This search aimed to find the pressure that brings the change in volume per atom of Ta (bcc) to -3.60 %, within 0.10 %. All runs used PBEsol in ABINIT 10.8.3. Only the settings 2, 4, 6 and 8 GPa were available for the runs.

At 6 GPa, the first calculation gave -2.79 %.
Too high. With only one point the direction was unclear, so we ran a second calculation at 8 GPa, which gave -3.64 %.
The value was within the tolerance, so we stopped after two runs.